# Ba2ZrSnO6 (P4/mmm): setting the band gap by way of the share of Ba replaced by Sr

For Ba2ZrSnO6 (P4/mmm), where does the band gap hit 5.069 eV, to within 0.020 eV, as we vary the share of Ba replaced by Sr? We find out with PBE0+D3(BJ) in the unnamed plane-wave code. Before any of this, the structures had been relaxed with a different method, PBEsol. We're limited here, because the only settings available for a run are 0, 25, 50, 75 and 100 %.

The first run is at 50 %, and it comes out at 4.988 eV. That's below the target. Since one run can't tell us the direction, we add a run at 0 %, which gives 4.789 eV. The linear estimate from the last two runs is about 70 %. We take 75 %, as close as we can get, which gives 5.058 eV. That is within the tolerance of the target, so the search stops here.